We are looking for a crystal with a density of 7.0 g/cm³, within 0.3 g/cm³, among 13 crystals that contain oxygen. The density of each candidate is calculated with PBEsol in VASP, one by one.

Here is the known mean atomic mass for each candidate:

| candidate | mean atomic mass (u) |
|---|---|
| TiO2 (R-3m) | 27 |
| GaO (P-6m2) | 43 |
| Ta3Au2AsO13 (R3m) | 64 |
| Ti2O (P6_3/mmc) | 37 |
| CuO2 (Cmcm) | 32 |
| SrCoO3 (cubic perovskite) | 39 |
| AuIrO2 (R-3m) | 105 |
| LiNbO3 (R-3) | 30 |
| AgO (Cccm) | 62 |
| HfO2 (fluorite) | 70 |
| SrMg3O4 (P4/mmm) | 28 |
| FeO (R-3m) | 36 |
| RbH3O2 (P-3m1) | 20 |

Among crystals that contain oxygen, a higher mean atomic mass has mostly gone together with a higher density in earlier results. That helps decide which candidate to try. AuIrO2 goes first, and its density comes out at 13.4 g/cm³. The value lies above the target. A crystal with a lower mean atomic mass should help, so AgO (62 u) is next, giving 7.2 g/cm³. The answer is AgO, at 7.2 g/cm³, found in two runs.